# Searching crystals that contain magnesium for a target band gap

The task is to find, among 13 crystals that contain magnesium, the one with a band gap of 1.316 eV within 0.100 eV. Calculations with PBE in the unnamed plane-wave code treat the candidates one by one.

The table below lists the mean nearest-neighbour distance for each candidate, taken from earlier calculations.

```
candidate	structure	mean nearest-neighbour distance (Å)
Ca3Mg3N4	P2/m	2.14
MgCdS2	P3m1	2.50
Mg2InSn	Cmmm	3.20
MgZnSnO4	Pmc2_1	1.98
Na4MgInPb2	P-6m2	3.20
Mg4TeSe3	R3m	2.62
Li6MgO4	P6_3mc	1.91
MgZn2Te3	Pmm2	2.70
Mg3Zn3Al3GaO12	Cm	1.94
MgSiN2	I-42d	1.85
MgAg4Sb2	R-3m	2.93
MgZnCd2Te4	Amm2	2.76
MgTiTlAg	F-43m	2.95
```

In earlier results for crystals that contain magnesium, the band gap is mostly smaller when the mean nearest-neighbour distance is larger. The candidates are chosen with this in mind. Starting with Mg2InSn, the search obtains 0.000 eV. Too low. A candidate with a smaller mean nearest-neighbour distance follows, namely MgZnCd2Te4 at 2.76 Å, and yields 0.909 eV. Since the value lies below the target, the search picks Mg4TeSe3, whose mean nearest-neighbour distance of 2.62 Å is smaller. It gives 1.539 eV. A straight line through the last two results reaches the target at a mean nearest-neighbour distance near 2.67 Å. Nearest among those left is MgZn2Te3 (2.70 Å), with a result of 1.338 eV. The search ends here, after four runs, with this crystal as the answer.